At which pressure does the effective hole mass of YNbO4 (P-4m2) reach 1.30 mₑ, within 0.01 mₑ? We answer this with vdW-DF calculations in SIESTA. Before the calculations, each structure was relaxed using r2SCAN. Only the settings 0, 5, 10 and 15 GPa are available for runs.

At 0 GPa, the first calculation yields 1.42 mₑ.

The first result, taken at an end of the range, was too high. This leaves only one direction open. Running with 5 GPa gives 1.37 mₑ.

The linear estimate from the last two runs is about 12.0 GPa. We use the closest setting, 10 GPa, and get 1.32 mₑ.

The step helped but was too small. At 15 GPa the result is 1.30 mₑ.

With 1.30 mₑ at 15 GPa, the target of 1.30 mₑ is met after four runs.